### Search over share of In replaced by Al for the volume per atom of In2SbAs (P-4m2)

Target: a volume per atom of 25.651 Å³ for In2SbAs (P-4m2), within 0.200 Å³. Setting varied: share of In replaced by Al. Method: PET-OMAD-S+D3(BJ) in UPET 0.3.1. The data set covers 0, 25, 50, 75 and 100 % and no other settings.

The first run, at 100 %, gives 25.103 Å³. The first result, from an end setting, was too low. Settings on one side are all that is left. We try 50 % next. The result is 27.528 Å³.

The results at 50 % and 100 % bracket the target. We run at 75 %, which lies between them, and get 26.258 Å³. No setting meets the target. 75 % and 100 % are neighbours, and the target of 25.651 Å³ lies between their results. Neither result is within the tolerance. The closest is 100 %, with 25.103 Å³. A straight line between the two results reaches 25.651 Å³ at about 88 %.